### Finding a formation energy match among crystals of space group P4/mmm

This search looks for a crystal among 10 crystals of space group P4/mmm whose formation energy comes to -3.1313 eV/atom, to within 0.0800 eV/atom. Each is calculated in turn with r2SCAN in the unnamed plane-wave code. Candidates with their known mean atomic mass:

| candidate | mean atomic mass (u) |
|---|---|
| TaW2Mo3 | 139.4 |
| Nb2CuRu | 87.6 |
| MgZr2Ti | 63.7 |
| TiInP2 | 56.2 |
| SnPbTeSe | 133.1 |
| CuGeTeSe | 85.7 |
| TiNbRu2 | 85.7 |
| Al5Ni2PtRu2 | 65.0 |
| KScZr2O6 | 36.2 |
| Mg2ZnCdO4 | 36.3 |

Earlier results on crystals of space group P4/mmm show a trend: where mean atomic mass is higher, formation energy is mostly higher. Candidates are chosen with this in mind.

TiNbRu2 is run first and gives -0.5528 eV/atom.

Result too high. Next candidate KScZr2O6, mean atomic mass 36.2 u, lower than before. Result -3.1241 eV/atom.

-3.1241 eV/atom for KScZr2O6 is within tolerance. Two runs in all.